# Mean nearest-neighbour distance across crystals that contain scandium and choice of a crystal with the wanted value

The aim is to identify, among 16 crystals that contain scandium, one with a mean nearest-neighbour distance of 2.67 Å (within 0.03 Å), calculating candidates one after another with LDA in CP2K 2026.2. Already available for all candidates is the mean atomic mass, as listed here.

| candidate | mean atomic mass (u) |
|---|---|
| ScInGe2Te5 (P3m1) | 104.8 |
| ScSe (zinc blende) | 62.0 |
| ScGa2InN4 (P-42m) | 44.4 |
| YSc3Al3N7 (R3m) | 28.8 |
| Sc2Al2GaN5 (R3m) | 28.4 |
| ScP (zinc blende) | 38.0 |
| YSc3GaN5 (R3m) | 36.4 |
| Sc2AlInN4 (Pmmm) | 36.0 |
| Sc3ZnC (Pm-3m) | 42.5 |
| ScBiO3 (P4mm) | 60.4 |
| Sc3GaN4 (P-43m) | 32.6 |
| CaLaScO4 (I4mm) | 41.1 |
| Sc4N3F3 (C2) | 27.9 |
| Sc2Al2GaAs5 (Imm2) | 58.8 |
| ScAl2InN4 (P3m1) | 33.7 |
| ScIn2BiP2 (P-6m2) | 90.9 |

In earlier results for crystals that contain scandium, a higher mean atomic mass usually came with a larger mean nearest-neighbour distance. Candidates were selected with this in mind.

Calculation starts with CaLaScO4, which gives 2.02 Å.

Below target. Next is ScInGe2Te5, chosen for its higher mean atomic mass (104.8 u), with the result 2.87 Å.

From a straight line through the two most recent results, the target corresponds to a mean atomic mass of roughly 89.8 u. The nearest remaining candidate, ScIn2BiP2 (90.9 u), gives 2.68 Å.

The search thus ends with this crystal, which meets the target within the tolerance.